# Selecting from films that contain magnesium by band gap

Using PBEsol in Quantum ESPRESSO 7.5, the band gap is calculated for candidates from 12 films that contain magnesium in turn until one lies within 0.100 eV of 4.935 eV. Earlier calculations provide the mean nearest-neighbour distance of all candidates. They are collected in the table below.

```
candidate        crystal structure                     film  mean nearest-neighbour distance (Å)
MgReN2(11-20)             P6_3/mmc                    5.8 Å                               2.0104
MgSiO3(001)                   C2/c                    4.9 Å                               1.6968
Mg3P2(111)                   Pn-3m                    6.9 Å                               2.5132
MgZnO2(11-20)                 P3m1                    9.8 Å                               1.9284
MgTa2O6(100)              P4_2/mnm                    9.5 Å                               1.9126
YMgTl(10-10)                 P-62m                    6.5 Å                               2.9416
Mg2P2O7(110)                  C2/m                   10.0 Å                               1.6256
Ba2MgSO6(110)                Fm-3m                    8.2 Å                               1.9420
MgScPtSi(10-10)             P6_3mc                    7.5 Å                               2.5675
LiMgN(101)                       –  12 Å, Li at the surface                               2.0856
Mg2ZnCdO4(110)                P4mm                   11.0 Å                               2.0974
MgO2(11-20)                   R-3m                    6.3 Å                               1.6530
```

The candidates are films that contain magnesium. For such films that contain magnesium, earlier results link a larger mean nearest-neighbour distance with a smaller band gap in most cases. The choice relies on this link.

Mg2ZnCdO4(110) is calculated first and gives 1.046 eV. Below target. Next is Mg2P2O7(110), chosen for its smaller mean nearest-neighbour distance (1.6256 Å), with the result 4.969 eV. Mg2P2O7(110) meets the target with 4.969 eV, after two runs in total.